The aim is a shear modulus of 168 GPa, within 3 GPa, among 10 crystals that contain titanium. Each candidate gets its own PET-OMAD-S calculation in UPET.

Earlier calculations already give the mean nearest-neighbour distance of every candidate, listed below.

```
candidate    structure  mean nearest-neighbour distance (Å)
Hf2TiNb3N6        P3m1                               2.1795
HfTiNbC3          I4mm                               2.1669
HfTiMo2C4         C2/m                               2.1402
TiRu5W4         P4/mmm                               2.6772
TiW2            I4/mmm                               2.6987
Hf2TiNbN4          R3m                               2.1830
TiNb2N3          P-6m2                               2.1808
Ti2PN             R-3m                               2.2092
HfTiSi2Ge2          C2                               2.6244
TiNbAl2W2C2       P3m1                               2.2766
```

Earlier results for crystals that contain titanium show that those with a larger mean nearest-neighbour distance mostly have a lower shear modulus. This guides the choice among the candidates.

First candidate: TiW2, with a shear modulus of 65 GPa.

The result lies below the target, so the search moves to a smaller mean nearest-neighbour distance. HfTiMo2C4, at 2.1402 Å, gives 175 GPa.

The two most recent results, joined by a straight line, point to a mean nearest-neighbour distance of roughly 2.1757 Å. Hf2TiNb3N6, with 2.1795 Å, is the nearest remaining candidate, and its calculation gave 150 GPa.

The linear estimate from the last two results is a mean nearest-neighbour distance of about 2.1512 Å. Of the crystals left, HfTiNbC3, at 2.1669 Å, is nearest, and it gives 168 GPa.

This is the crystal we were looking for, so the search stops here.